MgHgTe2 (I-42d): lattice parameter a against pressure

The workflow varies the pressure for MgHgTe2 (I-42d). It stops when the calculated lattice parameter a is within 0.01 Å of 6.30 Å. All runs use PET-OMAD-S in UPET 0.3.1. Calculations are restricted to the settings 0, 1, 2 and 3 GPa.

The first run is at 3 GPa. It gives 6.28 Å. The value so far is too low. Since pressure usually shortens the lattice parameters, the next setting is taken from the side this points to. That setting is 1 GPa. It gives 6.39 Å.

The results at 1 GPa and 3 GPa bracket the target. The next run therefore uses 2 GPa, which lies between them. It gives 6.33 Å. Between 2 GPa and 3 GPa there is no further setting to try. The target of 6.30 Å falls between their two results, but both miss the tolerance. The best available setting is 3 GPa, which gives 6.28 Å. A linear estimate puts the target at roughly 2.6 GPa.